# Effective hole mass of crystals that contain yttrium: locating a target value

Among 11 crystals that contain yttrium, we look for one with an effective hole mass of 1.70 mₑ, to within 0.06 mₑ. Candidates are calculated one after another with r2SCAN in VASP.

Earlier calculations give the minimum direct gap for each candidate, as listed below.

```
candidate,minimum direct gap (eV)
YAlN2 (P3m1),2.937
YSc6InN8 (C2/m),0.796
LaYSc2O6 (R32),4.549
Y6ScInN8 (C2/m),1.113
YSc2InN4 (Cm),1.791
YAgS2 (P3m1),2.692
Y5GaN6 (P-6m2),1.375
YInAsN (P3m1),1.271
LaYH6O6 (P-6),4.281
Y4HfGe3O14 (R-3m),4.388
YSc2Al3N6 (Amm2),1.469
```

Earlier results for crystals that contain yttrium show that those with a larger minimum direct gap mostly have a larger effective hole mass. This guides the choice of the next candidate.

The first candidate is YInAsN. Its effective hole mass comes out at 0.23 mₑ.

The last result is too low, so the next candidate has a larger minimum direct gap: Y4HfGe3O14, with 4.388 eV. It gives 1.73 mₑ.

The tolerance is met, and the search ends with this crystal.